The task is to find the pressure at which Sb (Pm-3m) has a Fermi velocity of 15.633 ×10⁵ m/s. A result within 0.010 ×10⁵ m/s counts. We use PW91 in FLEUR MaX-R8.1. All structures had already been relaxed with PBE. The calculations here used those structures. The answer must come from the settings we can actually run. Those are 0, 0.5, 1 and 1.5 GPa, and only those.

Our starting point is 0 GPa. There the value is 15.553 ×10⁵ m/s. The first run sat at the edge of the available settings. Its result was too low, so every remaining candidate lies on one side. We try 0.5 GPa and get 15.627 ×10⁵ m/s. That meets the tolerance. No further runs are needed.